**Target volume per atom for Ti3NiSi4 (Pm) and the share of Ti replaced by Hf that gets there**

This search looks for the share of Ti replaced by Hf giving Ti3NiSi4 (Pm) a volume per atom of 14.2 Å³, with a tolerance of 0.2 Å³. Each run is a PBEsol calculation in VASP. For reference, the available settings are 0, 33.3, 66.7 and 100 %, and no others.

First run at 66.7 %: 15.3 Å³. The value is above the target. With only one point the direction is unknown, so we try 100 %, which gives 15.8 Å³.

The value moved away from the target, so we turn back and try 0 % on the other side, which gives 13.7 Å³. A straight line through the last two runs reaches the target at about 24 %. The nearest setting available is 33.3 %, which gives 14.8 Å³. No setting hits the target. 0 % and 33.3 % are neighbours and 14.2 Å³ lies between their results, but neither is within the tolerance. Closest is 0 % at 13.7 Å³. A straight line between the two reaches 14.2 Å³ at about 15 %.

Summary of the runs, in chronological order:

```
share replaced (%)  volume per atom (Å³)
66.7                                15.3
100                                 15.8
0                                   13.7
33.3                                14.8
```